### Determination of the pressure at which Zr2HfTiO8 (P-4m2) attains a specified mean nearest-neighbour distance

This entry determines, by calculations with PBE in the unnamed code, the pressure that brings the mean nearest-neighbour distance of Zr2HfTiO8 (P-4m2) to 2.0263 Å within 0.0004 Å. The available runs are limited to the settings 0, 4, 8 and 16 GPa.

The initial run is made at 0 GPa and gives 2.0307 Å. The last value was too high, and pressure usually brings the atoms closer together. Accordingly, 8 GPa is tried next and yields 2.0265 Å. That result lies within the tolerance, and the search is complete.